The question is which of 9 crystals of space group I4_1/amd has a minimum direct gap of 3.39 eV, within 0.10 eV. I calculated candidates one at a time using r2SCAN in GPAW 26.7.0. Earlier calculations already give the volume per atom for all candidates. Here they are:

\begin{tabular}{lr}
\hline
candidate & volume per atom (Å³) \\
\hline
AuCl & 25.8 \\
ZrS2 & 24.0 \\
AuBr & 29.6 \\
GeO2 & 10.4 \\
BaAu2O2 & 19.4 \\
YVSe4 & 27.8 \\
YVO4 & 13.3 \\
HfTiO4 & 12.2 \\
AuF & 19.4 \\
\hline
\end{tabular}

Among crystals of space group I4_1/amd, a larger volume per atom has mostly gone with a smaller minimum direct gap in earlier results, so I let that guide which candidate to try.

First candidate: AuCl, with 2.10 eV.

That is too low, so next is a crystal with a smaller volume per atom: BaAu2O2, with 19.4 Å³. It gives 2.01 eV.

The result for BaAu2O2 moved away from the target, against the rule of thumb, so volume per atom is not all that counts. I continued the search. Since the result is below the target, I picked HfTiO4, with a smaller volume per atom of 12.2 Å³. Its result is 4.09 eV.

Drawing a straight line through the last two results points to a volume per atom near 14.6 Å³. I ran YVO4, with 13.3 Å³, and got 3.33 eV.

This crystal is the match, and the search is finished after four runs.